The question for this entry: at which strain along [001] under uniaxial stress does the volume per atom of Pb8Te3Se3S2 (Pmm2) reach 32.450 Å³, within 0.040 Å³? We answer it with PBE calculations in VASP. Runs are possible only at -1, 0, +1 and +2 %.

At 0 % the result is 31.998 Å³. The value so far is too low. Since stretching a crystal usually gives it more volume, the next setting to try is +2 %, which gives 32.455 Å³. That is within the tolerance, so the search ends here. If we interpolate between the runs, the setting for exactly 32.450 Å³ comes out near +1.98 %.